The question is which of 14 point defects in crystals that contain gallium has a substitution energy of 1.895 eV, within 0.100 eV. The substitution energy is calculated with PBEsol in the unnamed code, one candidate at a time. Input data: the change in volume per atom of each candidate, from earlier calculations.

| candidate | crystal structure | defect | change in volume (%) |
|---|---|---|---|
| Al3GaP2N2 | P3m1 | In-doped, cell of 32 atoms | 1.8 |
| Mg2Ga3Ru | R-3m | Zn-doped, cell of 24 atoms | -0.4 |
| AlGaO3 | R32 | Ce-doped, cell of 40 atoms | 4.5 |
| Ga4FeCo3 | P4/mmm | Hg-doped, cell of 32 atoms | 3.4 |
| Zr3Nb2Ga3 | P6_3/mcm | Cd-doped, cell of 32 atoms | 0.8 |
| Ga5AsP4 | Cm | Mg-doped, cell of 30 atoms | 1.1 |
| Ga2InN3 | Cm | Al-doped, cell of 24 atoms | -3.2 |
| GaBi | zinc blende | Sn-doped, cell of 32 atoms | -0.8 |
| GaAs | zinc blende | Sb-doped, cell of 32 atoms | 3.0 |
| GaBO3 | R-3c | Be-doped, cell of 40 atoms | 0.7 |
| GaInCuAgSe4 | I-4 | Cd-doped, cell of 32 atoms | 3.0 |
| Al2Ga4As5N | Pm | Ge-doped, cell of 24 atoms | 0.4 |
| Ga2SbAs | R3m | Te-doped, cell of 32 atoms | 1.1 |
| MgScGaSnN4 | Pm | Si-doped, cell of 32 atoms | 4.3 |

Among point defects in crystals that contain gallium, a larger change in volume per atom mostly goes with a higher substitution energy. Earlier results show this. The search uses it as a guide.

1. Run 1: Cd-doped GaInCuAgSe4. Result: 0.190 eV.
2. The last result is too low. A crystal with a larger change in volume per atom is next. This is Ce-doped AlGaO3, with a change in volume per atom of 4.5 %. It gives 1.915 eV.

The tolerance is met. This crystal is the result of the search.